The question is at which thickness of a film with (110) faces the electron affinity of RbBr (rock salt) reaches 1.239 eV, within 0.001 eV. Calculations with r2SCAN in GPAW answer it. The geometries come from a prior relaxation with PBEsol. The set of accessible settings is limited to 4.8, 9.7, 14.5 and 19.4 Å.

The search starts at 9.7 Å. The result is 1.222 eV.

The value falls short of the target. One result does not fix the direction. A second run at 19.4 Å yields 1.238 eV.

The target of 1.239 eV is met within the tolerance. The search stops here.